Among 13 crystals that contain tantalum, I searched for a maximum atomic spin moment of 1.07 μB within 0.04 μB, running PBE+D3(BJ) in GPAW for one candidate at a time.

Known mean nearest-neighbour distances from earlier calculations, per candidate:

| candidate | structure | mean nearest-neighbour distance (Å) |
|---|---|---|
| Ta2ReMoSe8 | P3m1 | 2.5558 |
| TaReSe4 | P-6m2 | 2.5513 |
| HfTaVSe6 | R3 | 2.5613 |
| HfTaVTe6 | P3m1 | 2.7802 |
| TaVSe2S2 | P3m1 | 2.4543 |
| TaVTe4 | P2/m | 2.7185 |
| TaReS4 | P-6m2 | 2.4254 |
| TaV2MoS8 | P-6m2 | 2.3934 |
| Ta2Re2SeS7 | P3m1 | 2.4355 |
| TaReMo2S8 | P3m1 | 2.4131 |
| TaFeP2Cl2 | P-6m2 | 2.4015 |
| TaReSe2S2 | P-6m2 | 2.4906 |
| HfTaVS6 | P3m1 | 2.4574 |

For crystals that contain tantalum, previous results show a trend: larger mean nearest-neighbour distance, mostly larger maximum atomic spin moment. The choice of candidates follows it.

Starting with Ta2Re2SeS7, the maximum atomic spin moment comes out as 0.18 μB.

Too low, so next a crystal with a larger mean nearest-neighbour distance: HfTaVTe6 (2.7802 Å), which gives 1.30 μB.

A straight line through the last two results puts the target at a mean nearest-neighbour distance of about 2.7094 Å. The closest remaining candidate is TaVTe4 (2.7185 Å), which gives 1.26 μB.

Above target, so the next candidate has a smaller mean nearest-neighbour distance: HfTaVSe6 at 2.5613 Å. It gives 1.44 μB.

For HfTaVSe6 the value moved away from the target. The tendency with mean nearest-neighbour distance does not hold here. Since the value is too high, a smaller mean nearest-neighbour distance is needed. HfTaVS6, with 2.4574 Å, gives 1.06 μB.

That is close enough to 1.07 μB to be within the tolerance, so this crystal is the one sought.